Task: find the share of Ge replaced by Si at which Ge5Sn3 (R3) has a density of states near the Fermi level of 0.262 states/eV per atom ± 0.005 states/eV per atom, using LDA in SIESTA 5.4.2. The calculations use structures relaxed previously with r2SCAN. You can run the calculation at 0, 20, 60, 80 and 100 %, but at no other setting.

The first run, at 100 %, gives 0.243 states/eV per atom. With the starting setting at one end of the range giving too low a value, all remaining candidates lie on one side. Running 80 % gives 0.259 states/eV per atom. The result is close enough to 0.262 states/eV per atom, and the search ends here.